The aim is to find the strain along [010] under uniaxial stress at which Mg2PN3 (Cmc2_1) has a minimum direct gap of 4.335 eV, within 0.006 eV. Method: PBEsol in VASP. The available settings are -2.4, -1.2, 0, +1.2 and +2.4 %, and no others can be run.

The search starts at −1.2 %, with a result of 4.348 eV. The value is above the target. With one run the direction is unknown, so a second run follows at +1.2 %. It gives 4.308 eV. A linear estimate from the last two runs puts the target near −0.4 %. The closest setting, 0 %, gives 4.334 eV. That result is close enough to 4.335 eV. The search stops after three runs.